## Tuning the lattice parameter c of ZrTiO4 (R-3m) by pressure

To find the pressure at which ZrTiO4 (R-3m) had a lattice parameter c of 33.0224 Å, within 0.0400 Å, a series of r2SCAN calculations was run in VASP 6.6.1. Runs were possible at 0, 5, 10 and 20 GPa and at no intermediate or further settings.

The first value obtained, at 0 GPa, was 33.7744 Å. The value so far was too high. Since pressure usually shortens the lattice parameters, the next run used 5 GPa, which gave 33.5671 Å.

A straight line through the last two runs reached the target at about 18.1 GPa. The nearest available setting was 20 GPa, which gave 33.0078 Å. The result lay within the tolerance of the target, so the search for 33.0224 Å was complete after three runs.